**Search over biaxial strain in the (0001) plane for a set mean nearest-neighbour distance of Sc3In2N5 (R-3m)**

Target: a mean nearest-neighbour distance of 2.2705 Å for Sc3In2N5 (R-3m), within 0.0030 Å. To get there, the biaxial strain in the (0001) plane is changed and each run is calculated in VASP with PBEsol. Runs can be done only at -2.4, -1.2, 0, +1.2 and +2.4 %.

At +2.4 % the result is 2.2824 Å. Stretching a crystal usually moves its atoms apart. With the value too high, that points to 0 % as the next setting. Result: 2.2551 Å. Drawing a straight line through the two latest results points to roughly +1.4 %. At +1.2 %, the nearest setting, the value is 2.2687 Å. That is within the tolerance of the target, so the search stops here.